This search fixes the pressure for which Ge6Te3Se2S (C2/m) reaches a lattice parameter b of 4.0690 Å, give or take 0.0020 Å. Calculations: r2SCAN, VASP 6.6.1. The only settings we can calculate are 0, 0.5, 1 and 1.5 GPa.

We start at 0 GPa and get 4.0798 Å. The current value is too high. Because pressure usually shortens the lattice parameters, the search continues with 1 GPa and gets 4.0580 Å. From the last two runs a straight line gives roughly 0.50 GPa. We take 0.5 GPa as the nearest setting. Result: 4.0687 Å. The value is close enough to 4.0690 Å, so the search closes after three runs.